# Selection among crystals that contain magnesium by minimum direct gap

This section describes a search among 13 crystals that contain magnesium for one whose minimum direct gap equals 1.439 eV, within 0.200 eV. Each candidate is calculated individually with mBJ in VASP. Prior to these calculations, all structures were relaxed with PBE. Each candidate is listed below together with its mean atomic mass, which is already known.

<table>
<tr><th>candidate</th><th>mean atomic mass (u)</th></tr>
<tr><td>MgPb4Te2Se3 (Cm)</td><td>134.52</td></tr>
<tr><td>Mg3N2O8 (P2_1/c)</td><td>17.61</td></tr>
<tr><td>Mg2ZnO3 (P-3m1)</td><td>27.00</td></tr>
<tr><td>MgZn7O8 (P3m1)</td><td>38.12</td></tr>
<tr><td>MgZn2CdSe4 (Pm)</td><td>72.92</td></tr>
<tr><td>Mg2Zn5O7 (R3m)</td><td>34.82</td></tr>
<tr><td>MgSiN2 (Pna2_1)</td><td>20.10</td></tr>
<tr><td>Mg5TeSe2S2 (I-4m2)</td><td>47.12</td></tr>
<tr><td>MgCuP (Pnma)</td><td>39.61</td></tr>
<tr><td>MgCd3S4 (P3m1)</td><td>61.22</td></tr>
<tr><td>MgZnTe2 (Cmmm)</td><td>86.22</td></tr>
<tr><td>LaLuMgO4 (I4mm)</td><td>57.45</td></tr>
<tr><td>MgTiO3 (Pnma)</td><td>24.03</td></tr>
</table>

Previous calculations on crystals that contain magnesium show a tendency for the minimum direct gap to be smaller when the mean atomic mass is higher. This tendency informs the choice of the next candidate. Starting with Mg5TeSe2S2, the result obtained is 3.234 eV. As the result is too high, a candidate with a higher mean atomic mass is taken next. For MgZnTe2 (86.22 u), the calculation gives 2.601 eV. The value lies above the target. The search therefore moves to MgPb4Te2Se3, whose mean atomic mass of 134.52 u is higher, and obtains 1.387 eV. This crystal meets the criterion, and no further candidates need to be examined.